Using the unnamed code with rVV10, I searched for the pressure at which the mean nearest-neighbour distance of GeSn3C2 (P3m1) comes to 2.3624 Å, within 0.0020 Å. Calculations were possible at 0, 2, 4 and 6 GPa, and at no other settings.

The first calculation, at 0 GPa, gives 2.3733 Å. The value so far is too high. Since pressure usually brings the atoms closer together, the next run goes to 2 GPa, which gives 2.3629 Å. Close enough to the target of 2.3624 Å. Done after two runs.